This workflow looks for the pressure that brings the density of GeBi2Te4 (R-3m) to 7.64 g/cm³, allowing a deviation of 0.05 g/cm³, and answers the question with rVV10 calculations in Quantum ESPRESSO. No runs can be made between the listed settings, which are 0, 2, 4 and 8 GPa.

A first calculation at 0 GPa yields 7.02 g/cm³. The value obtained so far is too low. Because pressure raises the density, the search moves to 4 GPa, which gives 7.65 g/cm³. The value is close enough to the target, and the workflow ends the search at this point. An interpolation between the calculated points places the exact value of 7.64 g/cm³ at about 3.94 GPa.